For SnSiO4 (Cmmm), the task is to tune the strain along [100] under uniaxial stress until the volume per atom is 10.042 Å³, within 0.009 Å³. Each setting is calculated with PBEsol in VASP. The available settings are -1.6, -0.8, 0, +0.8 and +1.6 %, and any answer must come from this list.

At 0 %, the starting point, the result is 9.952 Å³. Our current value was too low. Physics helps here: stretching a crystal usually gives it more volume. That fixes the side of the next setting, +1.6 %, and the run there gave 10.045 Å³. This result is inside the tolerance, so the search is complete.